Finding the share of Se replaced by Te at which TiSnSe2S2 (single layer) reaches a target mean nearest-neighbour distance

At which share of Se replaced by Te does the mean nearest-neighbour distance of TiSnSe2S2 (single layer) reach 2.5382 Å, within 0.0030 Å? This question is answered by calculations with r2SCAN+D3(BJ)-ATM in the unnamed plane-wave code. The setup permits calculations at 0, 25, 50, 75 and 100 %, and no other values can be chosen.

Starting at 0 %, the value comes out as 2.5133 Å. An extreme setting was tried first. Its result falls short of the target, which leaves settings on one side only. Next: 25 %, with 2.5271 Å. According to a straight line through the last two points, the target lies at roughly 45 %. At 50 %, the nearest available setting, the value is 2.5362 Å. The result falls within the tolerance, and the search stops after three runs.